# Crystals that contain barium: looking for a chosen band gap

Using PBE in the unnamed code, we go through 8 crystals that contain barium one by one, looking for a band gap of 2.442 eV within 0.100 eV. The table below lists the formation energy for each candidate, taken from earlier calculations.

```
candidate              formation energy (eV/atom)
Ba2ZrSnO6 (Fm-3m)                           -2.75
BaPd2BiSb (Pmm2)                            -0.72
Ba2MnHgS4 (P4/mmm)                          -1.22
Ba3Ca3AlBiO2 (P-4m2)                        -1.32
Ba3NaRu2O9 (P6_3/mmc)                       -1.88
BaSrO4 (Pmmn)                               -1.87
Ba2InSbO6 (R-3)                             -2.10
BaSrTi2O6 (R3m)                             -3.12
```

Past results for crystals that contain barium point the way: a higher formation energy has mostly come with a smaller band gap, and the choice follows from that. The first candidate is Ba3NaRu2O9, and its band gap comes out as 0.000 eV. Too low a value calls for a lower formation energy. The candidate BaSrTi2O6, with -3.12 eV/atom, is calculated next and gives 2.419 eV. This crystal meets the requirement, which finishes the search after two runs.